Target volume per atom for AlAs (rock salt): scan of biaxial strain in the (001) plane

Sought: the biaxial strain in the (001) plane at which AlAs (rock salt) has a volume per atom of 18.18 Å³, within 0.08 Å³. Calculations with PBEsol in GPAW. The available settings are limited to -3, -1.5, 0, +1.5 and +3 %.

The first run, at +1.5 %, gives 18.56 Å³. Current value: too high. Because stretching a crystal usually gives it more volume, the search moves to −1.5 % and obtains 17.70 Å³. A straight line through the last two runs reaches the target at about +0.2 %. The nearest available setting, 0 %, gives 18.13 Å³. With 18.13 Å³ at 0 %, the target of 18.18 Å³ is met after three runs.